Determination of the biaxial strain in the (100) plane at which ZrHfTi2O8 (C222) attains a given strain normal to the plane

For ZrHfTi2O8 (C222), the strain normal to the plane depends on the biaxial strain in the (100) plane. The aim is to find the setting that gives 1.031 % within a tolerance of 0.200 %, and vdW-DF calculations in SIESTA 5.4.2 are used for this. Only a limited set of settings is available for the calculations, namely -2, -1, +1 and +2 %.

The first run, at -2 %, gives 2.302 %. It is known that a crystal that is stretched in a plane usually gets thinner across it. With the current value too high, the setting is therefore moved to +1 %, and -1.155 % is obtained. The linear estimate from the last two runs is about -0.9 %. Since -1 % is the nearest available setting, it is chosen, and it gives 1.143 %. The target of 1.031 % is thus met within the tolerance, and the search is complete after three runs.